### Finding the pressure that gives RuSnAs2 (R3m) the wanted lattice parameter c

The task is to find the pressure that brings the lattice parameter c of RuSnAs2 (R3m) to 20.66 Å, within 0.02 Å, using PBE in VASP 6.6.1. Before guessing, remember that the setting can only be 0, 0.5, 1 and 2 GPa, because those are the runs we are able to do.

At 2 GPa, the first calculation comes out at 20.35 Å. So far the result is too low. We know that pressure usually shortens the lattice parameters. That points us to 0.5 GPa, which comes out at 20.59 Å. A straight line through the last two runs hits the target at about 0.06 GPa. The nearest available setting is 0 GPa, and there we get 20.67 Å. Here the result is inside the tolerance, and the search is done after three runs.

All the runs just described are collected below, in the order they were carried out.

| pressure (GPa) | c (Å) |
|---|---|
| 2 | 20.35 |
| 0.5 | 20.59 |
| 0 | 20.67 |